We ask at which thickness of a film with (110) faces the surface energy of AlAs (zinc blende) reaches 0.775 J/m², within 0.002 J/m², and answer with PET-OMAD-S calculations in UPET. Runs are available at 4, 8, 12.1 and 16.1 Å and at no other setting, so the answer must be one of these.

The first run, at 16.1 Å, gives 0.782 J/m². Our first choice is the setting at one end of the range, and the result is too high. Only one side is left to search. We continue with 8 Å, which gives 0.775 J/m². With this value inside the tolerance, the search is complete after two runs.